Selecting from crystals of three elements by mean nearest-neighbour distance

The question is which of 8 crystals of three elements has a mean nearest-neighbour distance of 2.4511 Å. A tolerance of 0.0100 Å is allowed. Each candidate is calculated one at a time with PET-OMat-S in UPET.

Below, each candidate appears with its known mean atomic mass.

| candidate | structure | mean atomic mass (u) |
|---|---|---|
| Ga2GeS4 | I-4m2 | 49 |
| NiPt2Ge | Pmn2_1 | 130 |
| Ga3In2P5 | I-4m2 | 59 |
| MnAlRu2 | Heusler | 71 |
| NbVSe4 | P2_1/c | 77 |
| MnNiP | P-62m | 48 |
| VWSb2 | P-3m1 | 120 |
| Si5PbN8 | R-3m | 33 |

The choice rests on earlier results for crystals of three elements. There, a higher mean atomic mass mostly comes with a larger mean nearest-neighbour distance.

1. First candidate: NiPt2Ge, with a mean nearest-neighbour distance of 2.5083 Å.
2. This is too high. So a crystal with a lower mean atomic mass comes next. That is VWSb2, with a mean atomic mass of 120 u. It gives 2.7586 Å.
3. VWSb2 breaks the rule of thumb. Its result moved away from the target. The mean atomic mass does not settle the matter alone. We keep searching. To bring the value down, the next candidate is NbVSe4, with a lower mean atomic mass of 77 u. Its result is 2.5228 Å.
4. The last two results define a straight line. It reaches the target at a mean atomic mass of roughly 64 u. The nearest candidate left is Ga3In2P5, at 59 u, which gives 2.4478 Å.

This crystal fits. The search is complete after four runs.